## The effective electron mass of Mg4SiSnO8 (F-43m) as a function of share of Mg replaced by Cd

At which share of Mg replaced by Cd does the effective electron mass of Mg4SiSnO8 (F-43m) come to 0.331 mₑ, to within 0.007 mₑ? This question is addressed through PBEsol calculations carried out in VASP. Calculations can be carried out only at the following settings: 0, 25, 50, 75 and 100 %.

The initial run was made at 50 % and produced 0.255 mₑ. This value is too low, and a single run does not show in which direction to proceed. A second run was therefore made at 25 %, giving 0.290 mₑ. As the last step did not go far enough, though in the right direction, the next setting was 0 %. It produced 0.328 mₑ. This value agrees with the target of 0.331 mₑ within the tolerance, and the search ends here.